### Biaxial strain in the (001) plane and the phonon-limited electron mobility at 300 K normal to the strained plane of GaInP2 (P-4m2): locating a target value

Exercise: at which biaxial strain in the (001) plane does the phonon-limited electron mobility at 300 K normal to the strained plane of GaInP2 (P-4m2) reach 2347.60 cm²/(V s), within 5.00 cm²/(V s)? We answer this with calculations using PBEsol in Quantum ESPRESSO 7.5. For the mobility, the bands were fitted to HSE06 in VASP, and the electron–phonon couplings come from a GGA in Quantum ESPRESSO. Only the following settings can be computed: -1.5, 0, +1.5 and +3 %.

We start at 0 %. The result is 2296.64 cm²/(V s). The value falls short of the target. A second point is needed to see the trend. At +3 % we get 2350.26 cm²/(V s). The target of 2347.60 cm²/(V s) is reached within the tolerance. The search ends after two runs.